Which of 12 crystals that contain calcium has a formation energy of -2.2035 eV/atom, within 0.0600 eV/atom? The formation energy is calculated with PBE in the unnamed code for one candidate at a time.

For each candidate, earlier calculations give the volume per atom shown in the table.

| candidate | structure | volume per atom (Å³) |
|---|---|---|
| Ca4NbBiS8 | C2/m | 25.55 |
| Ca2HfRuO6 | C2/m | 12.43 |
| BaCaRuO4 | I4mm | 14.08 |
| Sr2Ca2LiGaAs4 | Cm | 26.41 |
| Cs3Rb2Ca2As3 | Imm2 | 39.30 |
| CaLaFe2O6 | Fm-3m | 11.15 |
| Ca4BiPO | I4mm | 24.77 |
| Ca4Mn2Ga2O11 | P4/mmm | 11.55 |
| Ca3CdCu2O6 | P2/m | 12.94 |
| NaCa2Sb3O10 | P4/mmm | 14.38 |
| BaCaGa4P4 | P-3m1 | 22.83 |
| Ca3SnO | Pm-3m | 22.73 |

The choice is guided by earlier results for crystals that contain calcium: in these, a larger volume per atom mostly comes with a higher formation energy.

1. The first candidate is Cs3Rb2Ca2As3, and its formation energy comes out as -0.5317 eV/atom.
2. Since the result is too high, the next candidate has a smaller volume per atom. This is NaCa2Sb3O10, at 14.38 Å³, and it gives -1.7015 eV/atom.
3. Next, because the value is too high, comes CaLaFe2O6, whose volume per atom of 11.15 Å³ is smaller. Its result is -2.1913 eV/atom.

The crystal thus meets the target within the tolerance, and the search ended.